Finding the biaxial strain in the (001) plane that gives LaAlO3 (cubic perovskite) the density I want

The question is at which biaxial strain in the (001) plane the density of LaAlO3 (cubic perovskite) reaches 6.23 g/cm³, within 0.01 g/cm³, and PBE calculations in SIESTA 5.4.2 are used to find it. The choice is restricted to 0, +0.8, +1.6 and +2.4 %, since those are the only settings at which runs can be made.

The first run, at 0 %, gives 6.36 g/cm³.

At this point the result is too high. We know that stretching a crystal usually lowers its density, so the search moves to +1.6 %, and that run gives 6.23 g/cm³. That falls within the tolerance, so no further runs are needed.